The question is simple to state: what biaxial strain in the (001) plane gives HfWMo2N4 (C2/m) a density of 11.496 g/cm³, to within 0.020 g/cm³? Calculations with PBE in VASP 6.6.1 provide the answer. I can only run the calculation at the following settings: 0, +1, +2 and +3 %.

The first run, at 0 %, gives 11.986 g/cm³.

My result is too high at this point. Since stretching a crystal usually lowers its density, the next setting should be +1 %. It gives 11.821 g/cm³.

The linear estimate from the last two runs puts the target at about +3.0 %. The nearest setting I can use is +3 %, and there I get 11.493 g/cm³.

The result is close enough to the target, so I end the search after three runs.